To see where the mean nearest-neighbour distance of AlGa4Sb5 (Imm2) comes to 2.4577 Å within 0.0080 Å, I varied the share of Sb replaced by As and calculated each case with r2SCAN in VASP. Of all the settings, only 0, 40, 60, 80 and 100 % are open to me for runs.

At 80 %, the first result was 2.4721 Å. Since the value was too high and one run says nothing about the direction, I checked 60 % too and found 2.4979 Å.

A straight line through the last two runs reaches the target at about 91 %. The nearest setting I could use was 100 %, and it gave 2.4530 Å. That falls within the tolerance, so I did not need further runs. It took three runs in all.

Listed in the order I made them, these are all the runs mentioned above.

| share replaced (%) | mean nearest-neighbour distance (Å) |
|---|---|
| 80 | 2.4721 |
| 60 | 2.4979 |
| 100 | 2.4530 |